Which of 17 crystals of four elements has an effective electron mass of 0.59 mₑ, within 0.03 mₑ? We calculate the effective electron mass for one candidate at a time. Each run uses PBEsol in the unnamed plane-wave code.

Previous calculations provide the band gap for all candidates. They are listed in the following table.

| candidate | band gap (eV) |
|---|---|
| Zn4SiGeO8 (I-4) | 2.31 |
| BaSrPbF6 (P3m1) | 4.77 |
| Lu3Si5N9O (Pbcm) | 2.67 |
| Na6WPbO8 (P2) | 1.83 |
| GaCuTeS (Cc) | 0.55 |
| NaZr2BiO6 (R3) | 3.20 |
| BaSr2Hf3O9 (P-3m1) | 3.66 |
| Cs2GePbCl6 (Fm-3m) | 1.19 |
| SiGe2PbO8 (Cmm2) | 0.76 |
| Sr2CdSe2F2 (P-4m2) | 1.90 |
| MgCd3Te2Se2 (P3m1) | 0.48 |
| Ba3Hf2PbO9 (P4/mmm) | 1.04 |
| ZrTiSn2O6 (R3m) | 2.06 |
| BaCaSn2O6 (P4/mmm) | 1.27 |
| GaCuC2O6 (R-3) | 0.66 |
| SrSc2ZrO6 (P4/mmm) | 1.40 |
| Mg6TeSeS4 (P3m1) | 1.16 |

Earlier results for crystals of four elements show a trend. Those with a larger band gap mostly have a larger effective electron mass. We use this to choose the next candidate. First comes BaCaSn2O6. The calculated effective electron mass is 0.19 mₑ. The last result is too low. We therefore try Lu3Si5N9O, whose band gap of 2.67 eV is larger. This gives 0.58 mₑ. This crystal meets the tolerance. The search ends after two runs.